Identifying a candidate with the required maximum zone-centre phonon frequency without LO shift among crystals of four elements

Using the unnamed code with PBEsol, the maximum zone-centre phonon frequency without LO shift is calculated for candidates from 14 crystals of four elements, one at a time, until one reaches 2150.60 cm⁻¹ within 30.00 cm⁻¹. The mean atomic mass is already known for every candidate and is listed below.

```json
[
  {"candidate": "Pd2Ru3Si3Ge2 (Cmmm)", "mean atomic mass (u)": 75},
  {"candidate": "SrCaAsI (Pmm2)", "mean atomic mass (u)": 82},
  {"candidate": "MgPb2TeO6 (Fm-3m)", "mean atomic mass (u)": 66},
  {"candidate": "CuCSN (P6_3mc)", "mean atomic mass (u)": 30},
  {"candidate": "AlInBP3 (Cm)", "mean atomic mass (u)": 41},
  {"candidate": "Zr2VCN2 (P3m1)", "mean atomic mass (u)": 46},
  {"candidate": "Al3AsPN (P3m1)", "mean atomic mass (u)": 33},
  {"candidate": "Al2GaInP4 (P3m1)", "mean atomic mass (u)": 45},
  {"candidate": "Ba2CaTi3O9 (Cmmm)", "mean atomic mass (u)": 40},
  {"candidate": "Y2ScAlN4 (Cm)", "mean atomic mass (u)": 38},
  {"candidate": "TiNbPtRu (P4mm)", "mean atomic mass (u)": 109},
  {"candidate": "Si2GeSnO8 (P1)", "mean atomic mass (u)": 31},
  {"candidate": "TiTa2NbC4 (I-4m2)", "mean atomic mass (u)": 69},
  {"candidate": "Ta2NbSbO10 (Pmm2)", "mean atomic mass (u)": 53}
]
```

Earlier results for crystals of four elements show that those with a higher mean atomic mass mostly have a lower maximum zone-centre phonon frequency without LO shift, and this guides the choice of candidates.

A first calculation, for Zr2VCN2, returns 616.02 cm⁻¹. With the value below the target, a candidate with a lower mean atomic mass is needed, and CuCSN (30 u) gives 2167.16 cm⁻¹. The result is within tolerance of the target, which identifies this as the crystal sought.